**Finding the share of N replaced by C that gives Ta4Nb2N3 (Cm) a chosen density**

The aim is to find the share of N replaced by C at which Ta4Nb2N3 (Cm) has a density of 13.120 g/cm³, within 0.030 g/cm³. The runs were made with r2SCAN in VASP. For this question the available settings are 0, 33.3, 66.7 and 100 %. No other values can be computed.

The result of the first run, at 100 %, is 12.553 g/cm³. A result below the target from the first run, made at an extreme setting, leaves only one side of the range to explore. The search therefore moves to 33.3 %, where the value is 12.966 g/cm³.

A straight line through the last two runs reaches the target at about 8 %. The nearest available setting is 0 %, which gives 13.126 g/cm³. This is within the tolerance of the target, so the search ends after three runs.